Searching crystals of space group Imm2 for a target longitudinal speed of sound

Which of 16 crystals of space group Imm2 has a longitudinal speed of sound of 2.729 km/s, within 0.200 km/s? The longitudinal speed of sound is calculated for one candidate at a time. The calculations use MACE-MPA-0+D3(BJ) in MACE. For each candidate, the volume per atom has already been calculated. The values are collected below.

| candidate | volume per atom (Å³) |
|---|---|
| Ga2InN3 | 12.657 |
| HfTiSn2O8 | 11.982 |
| TaNbP2 | 15.043 |
| Mg2Zn3O5 | 12.049 |
| Al3As2P | 21.832 |
| Mg2Zn2SiSnO8 | 10.762 |
| LaYAl2O6 | 10.618 |
| SiGeSn2O8 | 10.542 |
| Al4GaP5 | 20.172 |
| MgHg4Te5 | 34.919 |
| Si2SnCO8 | 10.357 |
| Zn4CdTeSe4 | 24.985 |
| CdHg4Te5 | 35.305 |
| BaMgMnO3 | 14.063 |
| GaIn4SbAs4 | 28.633 |
| Mg2ZnBe2O5 | 9.641 |

For crystals of space group Imm2, earlier results link two properties. When the volume per atom is larger, the longitudinal speed of sound is mostly lower. The search follows this trend.

The search begins with Mg2Zn2SiSnO8. The longitudinal speed of sound is 7.038 km/s. That is too high. So the next crystal should have a larger volume per atom. The choice is MgHg4Te5, with a volume per atom of 34.919 Å³. It gives 2.844 km/s. The search ends here. This crystal is the one sought.